Among 10 crystals of space group I4_1/a, a maximum zone-centre phonon frequency without LO shift of 782 cm⁻¹ (tolerance 40 cm⁻¹) is sought. Each candidate is calculated in turn with MACE-MPA-0 using MACE 0.3.16. The mean nearest-neighbour distance of each candidate is known from previous calculations:

| candidate | mean nearest-neighbour distance (Å) |
|---|---|
| K2Si2O5 | 1.84 |
| CeAsO4 | 1.86 |
| ScAsO4 | 1.81 |
| NbBiO4 | 2.00 |
| ZnAu2O4 | 2.05 |
| HfTaO4 | 1.99 |
| In4Au | 2.91 |
| ZrCo2H4 | 1.70 |
| ZrNb2H4 | 1.99 |
| LaNbS4 | 2.42 |

The choice follows a trend seen in earlier results for crystals of space group I4_1/a: where the mean nearest-neighbour distance is larger, the maximum zone-centre phonon frequency without LO shift is mostly lower.

First calculated: NbBiO4, at 722 cm⁻¹.

The value is below the target, so HfTaO4 comes next. Its mean nearest-neighbour distance, 1.99 Å, is smaller, and its result is 662 cm⁻¹.

The result for HfTaO4 lies further from the target, although the mean nearest-neighbour distance suggested otherwise. The search continues with this in mind. To bring the value up, CeAsO4 is taken next, with a smaller mean nearest-neighbour distance of 1.86 Å. It gives 693 cm⁻¹.

This is too low, so the next candidate has a smaller mean nearest-neighbour distance: ScAsO4, with 1.81 Å. It gives 755 cm⁻¹.

It matches the target of 782 cm⁻¹. Search complete after four runs.